## Finding the pressure that gives TaNbP2 (Cm) a set volume per atom

At which pressure does TaNbP2 (Cm) reach a volume per atom of 15.11 Å³, within 0.09 Å³? PET-MAD-S 1.6 calculations in UPET answer this. The available settings are 0, 3, 6 and 12 GPa, and no others.

The first run, at 0 GPa, gives 15.85 Å³. The value is too high. Since pressure lowers the volume per atom, the next setting is 3 GPa, which gives 15.57 Å³.

A straight line through the last two runs reaches the target near 7.9 GPa. The nearest available setting, 6 GPa, gives 15.32 Å³. Not far enough yet. Further on, at 12 GPa, the result is 14.87 Å³. Result: no setting found. 15.11 Å³ falls between the values for 6 GPa and 12 GPa. Closest: 6 GPa (15.32 Å³). Straight-line estimate: about 8.8 GPa.